### Finding a crystal with a wanted density among crystals that contain tellurium

This search goes through 13 crystals that contain tellurium to find one with a density of 6.015 g/cm³, within 0.080 g/cm³. The density is calculated with PBE in CP2K 2026.2, one candidate at a time.

To guide the choice, the table below gives the known mean atomic mass for every candidate.

| candidate | structure | mean atomic mass (u) |
|---|---|---|
| Cd2Hg2TeSeS2 | Pm | 112 |
| Ge2BiSbTe5 | Cm | 124 |
| Zn3Te2Se | P3m1 | 88 |
| Ge3TeSeS | Cm | 76 |
| Sr2CuTeO2 | P4/mmm | 66 |
| Pb3Te2Se | P-3m1 | 159 |
| Cd2TeSe | R3m | 108 |
| CdHgTeS | Pmm2 | 118 |
| GeSnTe2 | R-3m | 112 |
| CdSnTe3 | R3m | 123 |
| CdHg2Te3 | C2 | 149 |
| Ga2GeTe4 | I-4m2 | 103 |
| SnBi2Te4 | I-4m2 | 150 |

What do earlier results for crystals that contain tellurium tell us? Mostly, a higher mean atomic mass goes together with a higher density, and we will let this guide the choice. The first candidate is Zn3Te2Se, and its density comes out as 5.261 g/cm³. That falls short, so the next candidate is GeSnTe2, with a higher mean atomic mass of 112 u. Its result is 6.087 g/cm³. This is the crystal we were looking for, so the search is finished.